# Finding the share of As replaced by Sn that gives AlIn5As6 (Cm) a wanted distance to the site's neighbours

The question here concerns AlIn5As6 (Cm): what share of As replaced by Sn brings its distance to the site's neighbours to 2.637 Å, give or take 0.007 Å? Calculations with PBE, carried out in the unnamed plane-wave code, provide the answer. The calculations, however, can only be carried out at 0, 4.17, 8.33 and 16.67 %, and at no other settings.

The search opens with a run at 16.67 %, and the result is 2.786 Å. The first run already used a setting at one end of the available range, and its value came out too high. Only settings on one side of it are therefore left to try, so the search moves on to 4.17 %, which gives 2.757 Å.

The direction was correct but the step not large enough, so we continue to 0 %, which gives 2.636 Å. This meets the target of 2.637 Å within the tolerance, and so the search is finished.